This section describes how I searched 12 crystals of space group Immm for a volume per atom of 11.614 Å³ (within 0.300 Å³), computing the volume per atom for each candidate in turn with PET-OMat-S in UPET 0.3.1. The table below gives the known mean atomic mass for every candidate.

| candidate | mean atomic mass (u) |
|---|---|
| Hf3SnO8 | 65.2 |
| Nb3Al | 76.4 |
| Hf3SiO8 | 57.6 |
| Hf2TiN3 | 74.5 |
| Fe2WB4 | 48.4 |
| Hf3GeO8 | 61.3 |
| Ti3Nb2N5 | 39.9 |
| ZnPb2TeSe2 | 127.6 |
| Sc2ZrN3 | 37.2 |
| TiW3Si8 | 68.7 |
| Co2PtGe6 | 83.2 |
| TiNb2C3 | 45.0 |

To choose among the candidates, I relied on earlier results for crystals of space group Immm: in these, the volume per atom is mostly larger where the mean atomic mass is higher. The volume per atom of Nb3Al, the first candidate, is 17.865 Å³. Since the result exceeds the target, the next candidate has a lower mean atomic mass. I took Fe2WB4 (48.4 u) and obtained 8.316 Å³. A straight line through the last two results puts the target at a mean atomic mass of about 58.1 u. Of the remaining candidates, Hf3SiO8 comes nearest (57.6 u), and it gives 11.478 Å³. With this result, the crystal meets the target value 11.614 Å³, and no further candidates were needed.